For PtSe2 (CdI2 type), the share of Pt replaced by Sn is to be found at which the lattice parameter a equals 3.77 Å to within 0.01 Å. The question is answered by calculations with PBE+D3(BJ), using the unnamed code. No settings other than 0, 33.3, 66.7 and 100 % were considered in the calculations.

A first run is made at 66.7 %. It gives 3.81 Å.

The value is too high. Since one run does not show which way to go, a second run is made at 100 %. It gives 3.84 Å.

The last two runs, joined by a straight line, place the target at about 22 %. At 33.3 %, the nearest setting available, 3.80 Å is obtained.

Continuing in the same direction, a run at 0 % is made, as the last step fell short. It yields 3.77 Å.

This value lies within the tolerance, so the search was concluded after four runs.